**Among films with (001) faces: a crystal with a target ionisation energy**

Which of 11 films with (001) faces has an ionisation energy of 3.82 eV, within 0.20 eV? This is found by calculations with PBE0@PBE in GPAW 26.7.0, one candidate at a time. For the structures, an earlier relaxation with r2SCAN was used.

The band gap of each candidate is known from earlier calculations. The values are listed below.

| candidate | crystal structure | film | band gap (eV) |
|---|---|---|---|
| AgCl(001) | rock salt | 10.9 Å | 3.4 |
| LaLuO3(001) | P2_1/m | 13.3 Å | 4.9 |
| Hf2N2O(001) | C2/c | 9.6 Å | 2.4 |
| NaIO4(001) | I4_1/a | 8.8 Å | 5.2 |
| KHgS(001) | C2/m | 21.3 Å | 2.4 |
| Ge(001) | diamond | 7.1 Å, H-capped | 3.1 |
| Li4HN(001) | I4_1/a | 12.3 Å | 2.6 |
| TaNO(001) | C2/m | 12.8 Å | 3.7 |
| CsClO4(001) | F-43m | 8.1 Å | 8.1 |
| AlGaInN3(001) | P2_1 | 9.8 Å | 3.5 |
| AgReO4(001) | I4_1/a | 8.7 Å | 4.5 |

Earlier results for films with (001) faces show that those with a larger band gap mostly have a higher ionisation energy. This is used to guide the choice.

The first choice is AgCl(001), with a result of 7.14 eV.

The value is too high. The next candidate, Hf2N2O(001), has a smaller band gap (2.4 eV). For it, 3.75 eV is obtained.

With this crystal, the search is complete after two runs.